Which of the films that contain strontium has the wanted ionisation energy?

To find which of 8 films that contain strontium has an ionisation energy of 8.27 eV within 0.20 eV, we run HSE06@PBE calculations in GPAW, one candidate at a time. The structures used here come from a prior relaxation with PBEsol. For reference, the following table lists the band gap of each candidate, taken from earlier calculations.

```
candidate       crystal structure                   film  band gap (eV)
SrCa3O4(010)                 C2/m                  5.2 Å           2.78
Sr2CN2Cl2(010)               C2/m                  8.5 Å           4.30
SrCO3(001)                   Pnma                 16.8 Å           5.24
SrCa2F6(10-10)              P-3m1                 13.6 Å           7.71
Sr2MgH6(10-10)                  –  9 Å, H at the surface           2.42
SrWO4(001)                 I4_1/a                  5.9 Å           6.43
SrSnS3(010)                  Pnma                  5.8 Å           2.61
SrSb2O6(10-11)              P-31m                 10.5 Å           3.91
```

For films that contain strontium, a larger band gap has mostly gone along with a higher ionisation energy in earlier results. That trend guides which candidate to try. The search opens with Sr2MgH6(10-10), and its ionisation energy is 3.47 eV. Too low, so a larger band gap is called for. The next choice is SrCa2F6(10-10), at 7.71 eV, and it yields 8.88 eV. The last result is too high, which points to a crystal with a smaller band gap. For SrCO3(001), with 5.24 eV, we get 5.88 eV. That is too low, so we turn to a crystal with a larger band gap: SrWO4(001), whose band gap is 6.43 eV. It gives 8.25 eV. This is the crystal we were looking for, so the search stops here.